### Mean nearest-neighbour distance of MgZnSe2 (P3m1) as a function of strain along [0001] under uniaxial stress

For MgZnSe2 (P3m1), the strain along [0001] under uniaxial stress is varied until the calculated mean nearest-neighbour distance equals 2.4832 Å within 0.0004 Å. All runs use PBEsol+D3 in SIESTA. Calculations are available only at the following settings: 0, +0.75, +1.5 and +2.25 %.

The first run, at +2.25 %, gives 2.4864 Å. At this stage the result is too high. It is known that stretching a crystal usually moves its atoms apart. The search therefore moves to +1.5 %, where the value is 2.4834 Å. The result is close enough to the target, and the search stops after two runs.